## Progress on a search of crystals of space group P4/mmm by elastic constant C33

Among 11 crystals of space group P4/mmm, we want one with an elastic constant C33 of 108.7 GPa, accepting a deviation of up to 20.0 GPa. The candidates are run one by one with MACE-MPA-0 in MACE.

Previous calculations supply the mean nearest-neighbour distance of each candidate. They are summarised in the following table.

\begin{tabular}{lr}
\hline
candidate & mean nearest-neighbour distance (Å) \\
\hline
Al2Pd9Ge & 2.765 \\
NbSnPb2O6 & 2.214 \\
NbWSi4 & 2.630 \\
Ta5Nb2Ru7 & 2.727 \\
Ba2TaSbO6 & 2.244 \\
HfTaPb2O6 & 2.221 \\
Ti2ZnPt & 2.735 \\
TaNb2WC4 & 2.231 \\
Sc2PI3 & 2.837 \\
GaNi5P & 2.328 \\
CdHgS2 & 2.774 \\
\hline
\end{tabular}

Earlier results for crystals of space group P4/mmm show that those with a larger mean nearest-neighbour distance mostly have a lower elastic constant C33. We use this to guide the choice of candidates. The search begins with TaNb2WC4, with an elastic constant C33 of 689.4 GPa. The result is above the target, which points to a crystal with a larger mean nearest-neighbour distance. Next is CdHgS2 (2.774 Å), giving 96.4 GPa. The result lies close enough to 108.7 GPa, which makes this crystal the one we wanted. The search ended after two runs.